Which of 10 crystals that contain fluorine has a minimum direct gap of 3.267 eV, within a tolerance of 0.200 eV? To answer this, the minimum direct gap of individual candidates is calculated in turn with PBEsol in SIESTA 5.4.2. The calculations were performed on crystal structures that had first been relaxed with r2SCAN.

The mean atomic mass of each candidate is already known and is listed in the following table.

```json
[
  {"candidate": "CsScTl2F6", "structure": "I4/m", "mean atomic mass (u)": 70.1},
  {"candidate": "In2CdF4", "structure": "I4/mmm", "mean atomic mass (u)": 59.7},
  {"candidate": "K2NaAlF6", "structure": "Fm-3m", "mean atomic mass (u)": 24.2},
  {"candidate": "Li2SnF6", "structure": "P321", "mean atomic mass (u)": 27.4},
  {"candidate": "LiMnF3", "structure": "R-3", "mean atomic mass (u)": 23.8},
  {"candidate": "Cs2PtH3F3", "structure": "Fmm2", "mean atomic mass (u)": 57.9},
  {"candidate": "Li2SiF6", "structure": "P321", "mean atomic mass (u)": 17.3},
  {"candidate": "Li2PbF6", "structure": "P321", "mean atomic mass (u)": 37.2},
  {"candidate": "Li2GeF6", "structure": "P321", "mean atomic mass (u)": 22.3},
  {"candidate": "La2Sc2N3F3", "structure": "Pm", "mean atomic mass (u)": 46.7}
]
```

As earlier results for crystals that contain fluorine show, those with a higher mean atomic mass mostly have a smaller minimum direct gap, and this relationship informs the order in which candidates are examined. The first candidate is Li2GeF6, with a minimum direct gap of 6.362 eV. Since the result exceeds the target, the next candidate is chosen with a higher mean atomic mass. This is La2Sc2N3F3, with a mean atomic mass of 46.7 u, and its calculation yields 1.975 eV. The straight line defined by the last two results reaches the target at a mean atomic mass of approximately 39.5 u. The next calculation is therefore made for Li2PbF6, whose mean atomic mass of 37.2 u is closest, and gives 3.291 eV. The target is met by Li2PbF6, at 3.291 eV, after three runs in total.